## A numerical search through crystals that contain mercury for a wanted formation energy

Aim: a crystal among 11 crystals that contain mercury with a formation energy of -0.2635 eV/atom, within 0.0200 eV/atom. Method: PBEsol in VASP 6.6.1, one candidate at a time. For every candidate I already have the mean atomic mass:

| candidate | mean atomic mass (u) |
|---|---|
| HfHg2Se4 (I-4) | 127.9 |
| KHgSb (P6_3mc) | 120.5 |
| Hg2Pb2Te3Se (Pm) | 159.7 |
| CuAgHgGeSe4 (Aem2) | 95.1 |
| ZnCdHg4Te6 (Cm) | 145.5 |
| Cd2HgF6 (C2/m) | 59.9 |
| Zn2Cd9HgS12 (Cm) | 72.0 |
| HgSe (zinc blende) | 139.8 |
| CdHg2SnTeS3 (I4/mmm) | 107.0 |
| Zn2CdHg2Te5 (Imm2) | 128.2 |
| Cd3Hg3Te5Se (P3m1) | 138.0 |

In earlier results for crystals that contain mercury, the ones with a higher mean atomic mass have mostly shown a higher formation energy. This guides which candidate I try next.

My first calculation is for Cd2HgF6. It gives -1.9186 eV/atom. Too low. The next candidate has a higher mean atomic mass: Hg2Pb2Te3Se (159.7 u). The result is -0.2222 eV/atom. The linear estimate points to a mean atomic mass of about 157.3 u. I take ZnCdHg4Te6, whose mean atomic mass of 145.5 u is nearest among the remaining ones, and get -0.2200 eV/atom. The result for ZnCdHg4Te6 moved away from the target, against the rule of thumb. The mean atomic mass is clearly not all that counts. I continue the search. With the result above the target, I go to a lower mean atomic mass and calculate HgSe (139.8 u). It gives -0.1994 eV/atom. For HgSe, the value went the wrong way, contrary to the rule of thumb, so the mean atomic mass does not decide everything. I go on. Since the result exceeds the target, I choose Cd3Hg3Te5Se, with a lower mean atomic mass of 138.0 u. It yields -0.2683 eV/atom. With this crystal the target is met, and I end the search after five runs.